Finding the biaxial strain in the (001) plane that gives TiNbN2 (P4/mmm) a chosen in-plane stress

This example asks at which biaxial strain in the (001) plane the in-plane stress of TiNbN2 (P4/mmm) equals 8.757 GPa, to within 1.000 GPa. We answer it by calculations in UPET with PET-MAD-S 1.6. Calculations are available only at the following settings: -1.6, -0.8, +0.8 and +1.6 %.

We start at +0.8 % and obtain 4.774 GPa. The value so far is too low. Since more stretching needs more tensile stress, the next setting should lie on the side this indicates, so we try +1.6 %. It gives 9.055 GPa. This is within the tolerance of the target, so the search ends here. If we interpolate between the runs, exactly 8.757 GPa corresponds to about +1.544 %.